I wanted to find the strain along [0001] under uniaxial stress at which GaInN2 (R-3m) has a volume per atom of 10.999 Å³ (tolerance 0.010 Å³), so I ran Quantum ESPRESSO 7.5 with PBEsol at several settings. Of all the settings, only 0, +1, +2 and +3 % are open to me for runs.

At 0 %, the first result was 10.938 Å³.

The value so far was too low. Since stretching a crystal usually gives it more volume, I knew which side to go to, and the next run at +1 % gave 11.002 Å³.

This meets the target of 10.999 Å³ within the tolerance, and I ended the search after two runs.